I am looking for a crystal among 15 crystals of space group P2 whose effective hole mass is 1.6 mₑ, give or take 0.1 mₑ. Each candidate is calculated separately with r2SCAN in VASP. The table below lists the band gap of each candidate from earlier calculations.

| candidate | band gap (eV) |
|---|---|
| Zn2Cd2TeSe2S | 1.098 |
| Ca2AgAu3Si2S8 | 1.343 |
| Y2TaNbO8 | 4.030 |
| Hf3SnS8 | 0.534 |
| LuScNb2O8 | 4.008 |
| TaAl2PO8 | 4.078 |
| ScTa2AlO8 | 4.046 |
| HfTi3O8 | 3.156 |
| ZrSnTeS3 | 1.510 |
| ZrTi3O8 | 3.195 |
| Lu2TaNbO8 | 3.998 |
| TaNbIn2O8 | 3.900 |
| LuYTaNbO8 | 4.013 |
| AlCuMo2O8 | 0.630 |
| Al8As5P3 | 1.741 |

I picked the candidate using earlier results for crystals of space group P2, where the effective hole mass is mostly larger when the band gap is larger.

The first calculation, for ZrTi3O8, gives an effective hole mass of 2.2 mₑ. The value lies above the target, which points to a smaller band gap. The next candidate is Al8As5P3, with 1.741 eV, and it yields 0.3 mₑ. The straight line through the last two results meets the target near a band gap of 2.736 eV, so I ran HfTi3O8, whose band gap of 3.156 eV is the closest left. It gives 1.5 mₑ. This crystal meets the criterion, so I stopped after three runs.